Picking one of the films that contain molybdenum to match a surface energy

Among 12 films that contain molybdenum, I searched for a surface energy of 2.290 J/m² within 0.060 J/m², running r2SCAN in VASP for one candidate at a time.

For reference, here is the mean nearest-neighbour distance of every candidate, taken from earlier calculations:

| candidate | crystal structure | film | mean nearest-neighbour distance (Å) |
|---|---|---|---|
| VMoN2(10-10) | P-3m1 | 4.8 Å | 2.02 |
| Ti5MoN6(100) | C2/m | 13.4 Å | 2.06 |
| MoB(001) | Cmcm | 10.7 Å | 2.05 |
| TiMoN2(10-10) | P-3m1 | 7.4 Å | 2.07 |
| WMo2C3(010) | Cm | 7.2 Å | 2.11 |
| MoB2(11-20) | P6/mmm | 7.5 Å | 1.94 |
| MoSiC2(11-20) | R3m | 6.2 Å | 1.87 |
| AlWMo(100) | I4mm | 8.1 Å | 2.62 |
| WMo(110) | CsCl type | 4.4 Å | 2.58 |
| NbMo3(0001) | R-3m | 3.7 Å | 2.46 |
| WMoC(100) | Pca2_1 | 9.0 Å | 2.08 |
| KAlMo2O8(10-10) | P-3m1 | 9.7 Å | 1.81 |

The choice is guided by earlier results for films that contain molybdenum, where a larger mean nearest-neighbour distance mostly came with a higher surface energy.

I started with WMoC(100). Result: 3.130 J/m².

The result is too high. KAlMo2O8(10-10), whose mean nearest-neighbour distance is 1.81 Å and so smaller, gives 2.234 J/m².

This crystal meets the target within the tolerance. Total: two runs.